For Zr (hcp), we search for the pressure that gives a basal-plane Drude plasma energy of 3.99 eV within 0.01 eV, using r2SCAN in the unnamed code. Runs exist only at the following settings: 0, 2, 4 and 6 GPa.

The first run, at 0 GPa, gives 3.94 eV.

The search opens at the extreme setting, and the result falls short of the target. Settings on one side are all that is left, and the next run, at 4 GPa, yields 4.03 eV.

Drawing a straight line through the last two results, we expect the target at about 2.2 GPa. The run at 2 GPa, the nearest option, yields 3.99 eV.

That matches the target of 3.99 eV within the tolerance, and the search ends after three runs.

This table collects the runs described so far and keeps their order of execution.

| pressure (GPa) | basal-plane Drude plasma energy (eV) |
|---|---|
| 0 | 3.94 |
| 4 | 4.03 |
| 2 | 3.99 |